### WMoS4 (Cm): volume per atom against biaxial strain in the (100) plane

Aim: find the biaxial strain in the (100) plane at which WMoS4 (Cm) has a volume per atom of 17.2 Å³, within 0.1 Å³. Method: r2SCAN+D3(BJ), run in VASP 6.6.1. Calculations are limited to -3.6, -2.4, -1.2 and 0 %.

The first run, at 0 %, gives 17.9 Å³.

So far the result is too high. It is known that stretching a crystal usually gives it more volume. The search therefore moves to −2.4 %, which gives 17.3 Å³. This lies close enough to the target of 17.2 Å³, and the search stops after two runs.